## Adjusting the strain along [0001] under uniaxial stress to set the density of Ta5Nb3C8 (R3m)

Let us ask at what strain along [0001] under uniaxial stress the density of Ta5Nb3C8 (R3m) equals 12.040 g/cm³, allowing a tolerance of 0.004 g/cm³. The answer comes from calculations with PET-OMAD-S, made in UPET 0.3.1. We are restricted to the settings -0.75, 0, +0.75 and +1.5 %, since these are the only ones for which calculations can be run.

The search starts at 0 %, where the calculation gives 12.097 g/cm³.

The value so far is too high. Since stretching a crystal usually lowers its density, the next setting lies on the side that corrects this, and it is +1.5 %. It gives 12.042 g/cm³.

This is close enough to the target, and no further run is needed.